**Searching among crystals of three elements for a particular volume per atom**

My aim was a crystal with a volume per atom of 11.2 Å³, within 0.3 Å³, chosen from 10 crystals of three elements. I calculated each candidate's volume per atom in turn with LDA in SIESTA 5.4.2. The mean atomic mass is already known for all candidates, as listed here:

```json
[
  {"candidate": "ZnGeN2", "structure": "P-6m2", "mean atomic mass (u)": 41.51},
  {"candidate": "ZnCdO2", "structure": "P4/mmm", "mean atomic mass (u)": 52.45},
  {"candidate": "Ti4CN3", "structure": "C2/m", "mean atomic mass (u)": 30.69},
  {"candidate": "KAgF3", "structure": "P4/mmm", "mean atomic mass (u)": 40.79},
  {"candidate": "Si6Ge5C", "structure": "P31m", "mean atomic mass (u)": 45.31},
  {"candidate": "Ti4CN", "structure": "P2/c", "mean atomic mass (u)": 36.25},
  {"candidate": "Mo3PC2", "structure": "R32", "mean atomic mass (u)": 57.14},
  {"candidate": "Re2Se3S", "structure": "P3m1", "mean atomic mass (u)": 106.90},
  {"candidate": "ZrIrSi2", "structure": "Pmc2_1", "mean atomic mass (u)": 84.90},
  {"candidate": "TiSnSe4", "structure": "P2_1/m", "mean atomic mass (u)": 80.41}
]
```

Earlier results offer a useful hint for crystals of three elements. Those with a higher mean atomic mass mostly also have a larger volume per atom, so I chose with that in mind.

I started with ZrIrSi2, which gives 15.6 Å³. The result is above the target, so I picked Mo3PC2, whose mean atomic mass is lower at 57.14 u. It gives 11.4 Å³. With this, the search is over: this crystal is the one I was after.